The aim was to identify the pressure at which SiO2 (I4/mmm) has a lattice parameter c of 5.237 Å, within 0.002 Å. To this end, PBEsol calculations were carried out with VASP. The search is limited to the values 0, 3, 6, 9 and 12 GPa, at which calculations can be performed.

At 12 GPa, a value of 5.211 Å was obtained. The value obtained so far was too low. Since pressure usually shortens the lattice parameters, the search moved to 9 GPa, which gave 5.215 Å. The last step went in the right direction but not far enough, so 6 GPa was tried next. It gave 5.224 Å. A linear estimate from the previous two runs suggests 1.7 GPa. Accordingly, 3 GPa was chosen as the nearest available setting, yielding 5.238 Å. The deviation from the target of 5.237 Å is smaller than the tolerance, and the search was stopped at this point.